Problem: at which strain along [001] under uniaxial stress does the density of ScNbGe2O8 (I-4) reach 5.742 g/cm³, within 0.005 g/cm³? Calculations with PBEsol in VASP 6.6.1 answer this. The setting must be one of -1, 0, +1 and +2 %, as no other runs are possible.

Starting at 0 %, the result is 5.710 g/cm³. Here the value is too low. It is known that stretching a crystal usually lowers its density, so -1 % is chosen next. The run gives 5.742 g/cm³. This meets the target: -1 % gives 5.742 g/cm³, after two runs.